Among 13 sheets that contain sulfur, we look for one whose electron affinity is 5.35 eV, allowing 0.07 eV. Each candidate's electron affinity is calculated in turn using optB86b-vdW in VASP 6.6.1. All structures had been relaxed with PBE+D3(BJ) before the properties were calculated with a different method.

We begin from the band gaps obtained in earlier calculations, shown for each candidate in the table that follows.

| candidate | form | band gap (eV) |
|---|---|---|
| PtSnSe2S2 | single layer | 1.19 |
| Bi4Te2Se3S | 2 layers | 0.40 |
| ZrS2 | single layer | 1.08 |
| WSeS | single layer | 1.79 |
| ZrHfS4 | single layer | 1.09 |
| SnS2 | 4 layers | 1.35 |
| MoTeS | 2 layers | 0.92 |
| ZrSnS4 | single layer | 0.25 |
| W2SeS3 | 2 layers | 1.35 |
| WMoS4 | single layer | 1.80 |
| Zr2HfS6 | 2 layers | 1.01 |
| MgAu2SiS4 | 2 layers | 1.75 |
| HfS3 | 2 layers | 1.02 |

Earlier results for sheets that contain sulfur show that those with a larger band gap mostly have a smaller electron affinity, and we use this to guide the choice of the next candidate.

For the first candidate, ZrS2, the calculation gives 5.43 eV. The result is too high, so we pick ZrHfS4, which has a larger band gap of 1.09 eV. Its calculation gives 5.40 eV. This crystal satisfies the target of 5.35 eV, which ends the search.